At which thickness of a film with (11-20) faces does the mean nearest-neighbour distance of GaIn3N4 (R3m) reach 2.0336 Å, within 0.0030 Å? Calculations with PBEsol in the unnamed code answer this. Runs can only be done at 3.4, 5.2, 6.9 and 8.6 Å. Nothing in between is available.

Starting at 3.4 Å, the calculation returns 1.9663 Å.

Run 1 was at an end of the available range. The value was too low. The search continues on the one remaining side. Setting 6.9 Å gives 2.0200 Å.

The last step went the right way but not far enough, so the next run is at 8.6 Å. It gives 2.0327 Å.

The target of 2.0336 Å is met within the tolerance, and the search finishes after three runs.